Here we search for the thickness of a film with (110) faces that gives MnZn (CsCl type) a net spin moment per atom of 1.560 μB, with a tolerance of 0.004 μB, by running PBEsol calculations in VASP 6.6.1. Runs are available at 4.2, 6.2, 8.3 and 10.4 Å and at no other settings.

The first run, at 8.3 Å, gives 1.574 μB. We are above the target, so we need a second point to see the trend. At 10.4 Å we get 1.563 μB. This result is close enough to the target, so the search stops after two runs.